The lattice parameter a of AlIn2N3 (P-3m1) should come to 3.1372 Å, within 0.0020 Å. The question is which pressure achieves this. Runs with PBE in VASP 6.6.1 are used to find out. Only 0, 2, 4 and 8 GPa can be used. Other settings are not available for runs.

The first run is at 4 GPa. It gives 3.1566 Å. So far the result is too high. Since pressure usually shortens the lattice parameters, the search moves to 8 GPa. That run gives 3.1363 Å. The result meets the target of 3.1372 Å within the tolerance. The search stops after two runs. By interpolation, the setting for exactly 3.1372 Å is about 7.82 GPa.